### Biaxial strain in the (001) plane as a route to a target mean nearest-neighbour distance in ZrTaCo4Si4 (Cmmm)

The aim is to find the biaxial strain in the (001) plane at which ZrTaCo4Si4 (Cmmm) has a mean nearest-neighbour distance of 2.3399 Å, within 0.0020 Å. Each run is an r2SCAN+SOC calculation in the unnamed code. The available settings are -1.6, -0.8, 0, +0.8 and +1.6 %, and no others can be run.

Starting at 0 %, the calculation gives 2.3328 Å.

So far the result is too low. It is known that stretching a crystal usually moves its atoms apart. This points to +0.8 % as the next setting, which gives 2.3389 Å.

This is within the tolerance, and the search ends after two runs.